At which thickness of a film with (11-20) faces does the density of states near the Fermi level of HfTiN2 (P-6m2) reach 0.581 states/eV per atom, within 0.005 states/eV per atom? PBE calculations in VASP answer this. Calculations are available only at the following settings: 4.6, 6.1, 7.6 and 9.2 Å.

The search begins at 4.6 Å, with a result of 0.681 states/eV per atom. A value that is too high at an extreme setting leaves one direction open. The search moves to 6.1 Å, which gives 0.644 states/eV per atom. The last step fell short of the target, so the search continues to 7.6 Å, which gives 0.604 states/eV per atom. The last step went the right way but not far enough, so the next run is at 9.2 Å. It gives 0.582 states/eV per atom. The target of 0.581 states/eV per atom is thus met within the tolerance, and the search stops here.